## Adjustment of biaxial strain in the (100) plane to reach a target strain normal to the plane in Co4Pd (I4/mmm)

The aim is to determine at which biaxial strain in the (100) plane the strain normal to the plane of Co4Pd (I4/mmm) reaches 0.91 %, within 0.09 %. This is addressed with calculations at the PET-OMat-S level in UPET. Calculations are available only at -1.5, -0.75, +0.75 and +1.5 %.

The search begins at +0.75 %, where the result is −0.48 %.

So far the result is too low. It is known that a crystal that is stretched in a plane usually gets thinner across it. The search therefore moves to −0.75 %, and the result there is 0.49 %.

On a linear estimate from the last two points, the target would be met at about −1.40 %. A run at −1.5 %, the nearest setting available, gives 0.95 %.

This satisfies the tolerance. The search therefore ends, having required three runs in total.